Using PET-OMat-S in UPET, we searched for the biaxial strain in the (001) plane at which the density of Ni3Ag3Sn2 (Pm) came to 9.32 g/cm³, within 0.02 g/cm³. Calculations could be done only for the settings 0, +1.2, +2.4 and +3.6 %, and no values between or beyond these were available.

I started at +2.4 %, which gave 9.21 g/cm³. At this point the value was too low. From physics, stretching a crystal usually lowers its density. Following this, +1.2 % was run next and gave 9.32 g/cm³. Since this lay within the tolerance, no further runs were needed, and two runs had been made in total.